Matching a wanted formation energy within crystals that contain vanadium

This section looks for a formation energy of 0.208 eV/atom, within 0.040 eV/atom, among 12 crystals that contain vanadium. We compute the formation energy of each candidate separately, with MACE-MPA-0 in MACE 0.3.16.

The mean nearest-neighbour distance of each candidate is known from earlier calculations. The values are listed below.

```
candidate   structure  mean nearest-neighbour distance (Å)
VSn2           P6_222                               2.8963
TaVN2            Amm2                               2.1310
VCo2NiSi2      Pmn2_1                               2.2992
VMnP2           P-3m1                               2.3234
VAlOs2        Heusler                               2.6058
Ta3Nb3V2N8       P3m1                               2.1828
Ta2VMoC4         C2/m                               2.1591
VWSn2S8          C2/m                               2.4444
HfVCN             R3m                               2.1594
VRu         CsCl type                               2.6022
TiNbVCo9         P4mm                               2.5063
VGe2             Pnma                               2.5689
```

In earlier results for crystals that contain vanadium, the mean nearest-neighbour distance and the formation energy mostly rise together. A larger mean nearest-neighbour distance thus points to a higher formation energy. This guides the choice. First comes TiNbVCo9. Its result is -0.198 eV/atom. This is too low. So a crystal with a larger mean nearest-neighbour distance is next: VSn2, with a mean nearest-neighbour distance of 2.8963 Å. It gives 0.196 eV/atom. The crystal matches the target within the tolerance. The search ends.